Calculations with PBEsol, performed in VASP, are used to locate the biaxial strain in the (0001) plane at which Zn2Cd2SeS3 (P3m1) has a volume per atom of 22.49 Å³, within 0.09 Å³. Calculations are available only at the following settings: -3, -1.5, 0, +1.5 and +3 %.

Starting at -1.5 % gives a value of 22.26 Å³. It is well established that stretching a crystal usually gives it more volume. As the current result was too low, the setting 0 % was the sensible next choice, and it returned 22.69 Å³. The target of 22.49 Å³ lies between the results for -1.5 % and 0 %, two settings that sit next to each other, and both fall outside the tolerance. The better of them is 0 %, with 22.69 Å³. Were a setting between them available, linear interpolation indicates it would lie near -0.7 %.